The task is to find the biaxial strain in the (0001) plane at which the minimum direct gap of MoSe2 (P6_3/mmc) reaches 1.303 eV, within 0.010 eV. Calculations with LDA in FLEUR answer it. The geometries were not relaxed in these runs. They had been relaxed with PBE+D3(BJ) before. Only -1.6, -0.8, 0, +0.8 and +1.6 % can be used. Other settings are not available for runs.

First run: at 0 %, the value is 1.458 eV. The result lies above the target. A second setting is needed to see the trend. At -0.8 %, the value is 1.538 eV. The last two runs suggest, on a straight line, a setting of about +1.55 %. The nearest available one is +1.6 %. At +1.6 %, the value is 1.309 eV. This lies within the tolerance. The search took three runs.